Searching crystals of space group Pm-3m for a chosen density

Here the question is which of 10 crystals of space group Pm-3m reaches a density of 1.6 g/cm³, within 0.2 g/cm³. We answer it by calculating one candidate after another with PBEsol in VASP 6.6.1. The table below lists the mean atomic mass of each candidate, which is already known.

\begin{tabular}{lr}
\hline
candidate & mean atomic mass (u) \\
\hline
Er3AlN & 109 \\
Sn3PbS4 & 86 \\
Nb15In & 94 \\
Al8Pt5Ru3 & 93 \\
Eu4SeS3 & 98 \\
Ti3InN & 54 \\
MgCu3O4 & 35 \\
AlNi3C & 43 \\
K4H3Cl & 24 \\
Sc4C3N & 29 \\
\hline
\end{tabular}

Earlier results for crystals of space group Pm-3m show that those with a higher mean atomic mass mostly have a higher density, and this guides the choice of the next candidate.

The first candidate is Sc4C3N, and its density is 3.9 g/cm³. To bring the result down, the next candidate is K4H3Cl, whose mean atomic mass of 24 u is lower. It gives 1.6 g/cm³. With this result, the search has found the crystal it looks for.